Choice of the biaxial strain in the (001) plane for a wanted minimum direct gap in HfTiO4 (Cmmm)

For HfTiO4 (Cmmm), a minimum direct gap of 2.192 eV is wanted, within 0.005 eV. The biaxial strain in the (001) plane that gives it is found from PBEsol calculations in SIESTA 5.4.2. The runs are limited to -1.6, -0.8, 0, +0.8 and +1.6 %.

The starting point is -0.8 %. There, 2.224 eV is found. The value is too high. Which way to go cannot be told from one run. A second run at 0 % gives 2.195 eV. The result is close enough to 2.192 eV, and the search is complete.